You wanted to know what pressure brings the minimum direct gap of LiF (rock salt) to 13.32 eV, give or take 0.05 eV. I ran PBE0@PBE calculations in GPAW to find out. For the geometries, I used structures that had been relaxed with r2SCAN beforehand. Bear in mind that the only settings available for runs are 0, 2.5, 5, 7.5 and 10 GPa.

At 5 GPa, the starting point, the result was 13.05 eV.

Since the result is below the target and one run says nothing about the direction, I ran a second calculation at 7.5 GPa, which came to 13.32 eV.

That falls within the tolerance, so no further runs were needed.